I looked for the pressure that brings the lattice parameter a of BaSeO4 (F-43m) to 7.4641 Å, within 0.0200 Å, using PBEsol in VASP and trying one setting after another. I should add that I can only run the calculations at 0, 2.5, 5, 7.5 and 10 GPa and at nothing in between.

To begin with I tried 0 GPa, which gave 7.5816 Å.

The value so far was too high, and since pressure usually shortens the lattice parameters, the next setting had to lie on the side that corrects this. I chose 2.5 GPa, which gave 7.4585 Å.

Since this lies within the tolerance, the search was complete after two runs.